Finding the share of Ag replaced by K that sets the Debye temperature of AgBr (rock salt)

This search looks for the share of Ag replaced by K at which AgBr (rock salt) has a Debye temperature of 168 K, within 1 K. Each run uses PBEsol in Quantum ESPRESSO. Runs are available only at 0, 25, 75 and 100 %.

Run one is at 25 % and gives 159 K. The result is too low. To learn the direction, a second run is made at 100 %. It gives 173 K. The last two runs, joined by a straight line, point to about 73 %. The next run is at 75 %, the nearest setting. It gives 168 K. This is within the tolerance of the target, so the search stops.

The table below lists all runs described above, in the order in which they were made.

```
share replaced (%),elastic Debye temperature (K)
25,159
100,173
75,168
```